Task: find the biaxial strain in the (111) plane at which the strain normal to the plane of SiPbO3 (cubic perovskite) reaches 0.220 %, within 0.050 %. Each trial is a PBE calculation in VASP. For this exercise, the available settings are limited to -1.6, -0.8, +0.8 and +1.6 %.

The search begins at +0.8 %, which gives -0.231 %. So far the result is too low, and it is known that a crystal that is stretched in a plane usually gets thinner across it. The search therefore continues with -1.6 % and obtains 0.488 %. Taking a straight line through the last two points, the target falls at about -0.71 %. Running at the nearest setting, -0.8 %, gives 0.239 %. Since this is within the tolerance, no further runs are needed. In total the search took three runs.

For reference, here are the runs just described, listed in the order in which they were done.

| strain (%) | normal strain (%) |
|---|---|
| 0.8 | -0.231 |
| -1.6 | 0.488 |
| -0.8 | 0.239 |